### A computational search of crystals that contain aluminium for a specified heat capacity at 300 K

The heat capacity at 300 K is to be calculated, candidate by candidate, for 11 crystals that contain aluminium until one matches 23.9 J/(K·mol of atoms) within 0.1 J/(K·mol of atoms). All runs use PBEsol in VASP 6.6.1. Below, each candidate is given with its mean nearest-neighbour distance from prior calculations.

| candidate | mean nearest-neighbour distance (Å) |
|---|---|
| Al3Sb2P (I-4m2) | 2.540 |
| GaAl3As4 (P-4m2) | 2.458 |
| Al3AsP2 (Imm2) | 2.382 |
| AlInF6 (R-3) | 1.847 |
| Al3Ag (P-6m2) | 2.804 |
| ScAlCu2 (Heusler) | 2.656 |
| AlIn3Sb4 (P-43m) | 2.738 |
| Al3Ag (P4/mmm) | 2.818 |
| Al3PtRhRu (P4mm) | 2.562 |
| ZrAl3 (Cu3Au type) | 2.880 |
| Al3PtRhIr (P4mm) | 2.595 |

Earlier results for crystals that contain aluminium show that a larger mean nearest-neighbour distance mostly goes with a higher heat capacity at 300 K, which guides the choice of candidates. We start with Al3Ag (P4/mmm), which gives 24.4 J/(K·mol of atoms). To lower the result, the search moves to a smaller mean nearest-neighbour distance with AlIn3Sb4 (2.738 Å), which gives 23.9 J/(K·mol of atoms). After two runs, this crystal is identified as the one sought.